## Finding the biaxial strain in the (001) plane at which AuO2 (Fmmm) reaches a target density

In this section I look for the biaxial strain in the (001) plane that brings the density of AuO2 (Fmmm) to 7.99 g/cm³, within 0.02 g/cm³, with calculations done in VASP at the r2SCAN+rVV10 level. Only the settings -3, -1.5, 0, +1.5 and +3 % were available for the runs.

The first run, at +3 %, gives 7.89 g/cm³.
It is known that stretching a crystal usually lowers its density. As the current value was too low, this pointed towards 0 %, and that run returned 8.11 g/cm³.
From a linear estimate based on the last two runs, the target should be reached at about +1.6 %. Running at the nearest available setting, +1.5 %, gives 7.99 g/cm³.
This is close enough to the target of 7.99 g/cm³, so the search ended after three runs.